## How the biaxial strain in the (001) plane controls the volume per atom of LaAlO3 (Imma)

In this exercise we ask at which biaxial strain in the (001) plane the volume per atom of LaAlO3 (Imma) reaches 10.68 Å³, within 0.02 Å³. We answer the question with PBEsol calculations in Quantum ESPRESSO 7.5. Keep in mind that runs are available only at -3, -2, -1 and 0 %, so the answer has to be one of these values.

Our first run is at 0 %, and it comes out at 10.83 Å³. Since the value is too high and stretching a crystal usually gives it more volume, there is no need to test settings on the other side. The next run, at −1 %, produces 10.67 Å³.

That is close enough to the target of 10.68 Å³, and the search stops after two runs. Interpolated between the runs, the setting for exactly 10.68 Å³ comes out at around −0.94 %.